Searching crystals with the rock-salt structure for a target Young's modulus

Goal: find, among 8 crystals with the rock-salt structure, a crystal whose Young's modulus is 62 GPa within 10 GPa. Calculations use HSE06 in the unnamed code, one candidate at a time.

Previous calculations give these mean nearest-neighbour distances for the candidates.

```
candidate,mean nearest-neighbour distance (Å)
YS,2.7515
LaS,2.9284
BaS,3.2041
TaN,2.1902
HfN,2.2606
CeS,2.7940
ZnS,2.5389
TaAs,2.6080
```

Guiding the choice: in earlier results for crystals with the rock-salt structure, those with a larger mean nearest-neighbour distance mostly had a lower Young's modulus.

CeS is calculated first and gives 137 GPa. With the value too high, LaS comes next for its larger mean nearest-neighbour distance of 2.9284 Å, and it gives 110 GPa. A linear estimate from the last two results places the target near a mean nearest-neighbour distance of 3.1673 Å. The closest remaining candidate is BaS (3.2041 Å), which gives 65 GPa. That matches the target within tolerance, and the search ends with this crystal.